**Picking from crystals of four elements by formation energy**

I look for a formation energy of −1.90 eV/atom, within 0.10 eV/atom, among 12 crystals of four elements. The calculations are done with PBE in VASP 6.6.1, one crystal at a time. The table below lists the mean atomic mass of each candidate, which is already known.

```
candidate,structure,mean atomic mass (u)
Na2FeCoF6,C2/m,27
Ba2ZrSnO6,P4/mmm,58
YFe4Ge2Sn4,I-42m,85
Hf3VFe2Si6,Immm,72
Sr2NbGaO6,Fm-3m,43
HfTi2VSi4,Pmmm,55
Ta6V3Co3C2,Imm2,103
HfTaSiGe,Pmmm,115
Nb2Ni2Si3Ge,Pm,58
Cu4SiSnO8,F-43m,38
Al4SbAs2N,R3m,49
TaNbH2O6,R-3,37
```

Earlier results tell me that, for crystals of four elements, the formation energy mostly follows the mean atomic mass. This guides which candidate I try next.

The first candidate is Na2FeCoF6. It gives −2.20 eV/atom.

The value falls short, so I look for a higher mean atomic mass and pick TaNbH2O6, at 37 u. Its result is −1.94 eV/atom.

This is close enough to the target of −1.90 eV/atom, so I stop here with this crystal after two runs.